The search covers 10 crystals that contain ruthenium, with the goal of a density of states near the Fermi level of 0.66 states/eV per atom within 0.03 states/eV per atom. One candidate at a time is calculated with rev-vdW-DF2, run in VASP. All crystals were first relaxed with PBEsol, and the calculations were then performed on the relaxed structures.

The table below gives the known mean atomic mass of every candidate.

| candidate | structure | mean atomic mass (u) |
|---|---|---|
| TaNbRu2 | P2/m | 119.0 |
| SrCaRu2O6 | Amm2 | 42.6 |
| RuWO4 | Cmmm | 58.2 |
| Al5Ni2CuRu2 | P2/m | 51.8 |
| CoRuSi2 | P2_1 | 54.0 |
| AlNiCuRu | P4mm | 62.6 |
| Co8PdRu | P2/m | 67.9 |
| AlCoCuRu | P4mm | 62.6 |
| Sr2ZrRuO6 | I4/m | 46.4 |
| La2AlRuO6 | P4/mmm | 50.2 |

Earlier results for crystals that contain ruthenium show that those with a higher mean atomic mass mostly have a higher density of states near the Fermi level. This trend guides the choice of the next candidate.

The first calculation, for La2AlRuO6, yields a density of states near the Fermi level of 0.34 states/eV per atom. As the result falls short of the target, we turn to a crystal with a higher mean atomic mass, namely Co8PdRu (67.9 u), which yields 1.31 states/eV per atom. Joining the last two results with a straight line points to a mean atomic mass of about 56.0 u. Among those still untried, CoRuSi2 (54.0 u) is nearest, and its result is 0.63 states/eV per atom. That value is close enough to the target of 0.66 states/eV per atom, so this crystal is the one sought.